### Finding the biaxial strain in the (0001) plane that gives ZnCu (R-3m) a chosen Fermi velocity

We want the biaxial strain in the (0001) plane that brings the Fermi velocity of ZnCu (R-3m) to 11.690 ×10⁵ m/s. A deviation of up to 0.005 ×10⁵ m/s is accepted. The runs use PBE, in SIESTA 5.4.2. We can only run the calculations at 0, +0.75, +1.5 and +2.25 %.

At 0 %, the starting point, the value is 11.703 ×10⁵ m/s.

The first setting was the outermost one available. Its value was too high. So the remaining choices all lie on one side. We try +1.5 % next and obtain 11.656 ×10⁵ m/s.

A linear estimate from the last two points puts the target near +0.41 %. We run at +0.75 %, the closest setting on offer, and get 11.688 ×10⁵ m/s.

At +0.75 % the result, 11.688 ×10⁵ m/s, is on target. We stop here, after three runs.

For reference, the runs are set out below in the order in which they were done.

| strain (%) | mean Fermi velocity (×10⁵ m/s) |
|---|---|
| 0 | 11.703 |
| 1.5 | 11.656 |
| 0.75 | 11.688 |